The aim is to find the biaxial strain in its plane at which the minimum direct gap of Bi2Te3 (single layer) reaches 1.802 eV, within 0.006 eV. This is determined from HSE06+D4 calculations in the unnamed plane-wave code. All structures had previously been relaxed with PBE. The available settings are limited to 0, +0.75, +1.5 and +2.25 %.

At +2.25 %, the first calculation gives 1.675 eV.

Starting from an extreme setting gave a value that is too low. That leaves settings on one side only, and the next run, with +0.75 %, gives 1.762 eV.

From a straight line through the two latest points, the target lies at about +0.06 %. At 0 %, the nearest setting, the result is 1.804 eV.

The value falls inside the tolerance, which ends the search.

The following table gives every run described above, in chronological order.

| strain (%) | minimum direct gap (eV) |
|---|---|
| 2.25 | 1.675 |
| 0.75 | 1.762 |
| 0 | 1.804 |